The question addressed here is what pressure gives ZrN (rock salt) a mean nearest-neighbour distance of 2.262 Å, within 0.001 Å. It is answered by a sequence of PBEsol calculations in Quantum ESPRESSO 7.5. Calculations are available only at the following settings: 0, 2.5, 5 and 10 GPa.

The initial setting is 0 GPa, and the corresponding result is 2.276 Å. So far the result is too high. It is known that pressure usually brings the atoms closer together. The search therefore moves to 2.5 GPa, which yields 2.269 Å. The straight line defined by the last two runs meets the target at approximately 5.0 GPa. The next run is therefore made at 5 GPa, the nearest available setting, giving 2.262 Å. This value meets the target of 2.262 Å within the tolerance, which concludes the search.